I want to know at which strain along [100] under uniaxial stress the density of HfWO5 (Pmn2_1) comes to 7.407 g/cm³, within 0.005 g/cm³. To find out, I run PBE calculations in CP2K 2026.2. For this question, I am limited to -3.6, -2.4, -1.2 and 0 %.

At 0 % the calculation gives 7.332 g/cm³. My result is too low at this point. Since stretching a crystal usually lowers its density, the next setting should be -1.2 %. It gives 7.370 g/cm³.

The linear estimate from the last two runs puts the target at about -2.4 %. The nearest setting I can use is -2.4 %, and there I get 7.407 g/cm³. That is close enough to the target of 7.407 g/cm³, and I stop after three runs.